Which isotropic strain brings the band gap of MgTe (wurtzite) to 2.72 eV within 0.02 eV? Runs with PBEsol in the unnamed code answer this. The search is limited to -3, -2.4, -1.8, -1.2, -0.6 and 0 %. Runs at other settings are not possible.

At 0 %, the first run gives 2.39 eV. After a first run at the end of the range that came out too low, only one direction is left. -1.8 % gives 2.63 eV.

A linear estimate from the last two runs points to about -2.48 %. We run the nearest setting, -2.4 %, and get 2.72 eV. The result meets the tolerance. We stop here.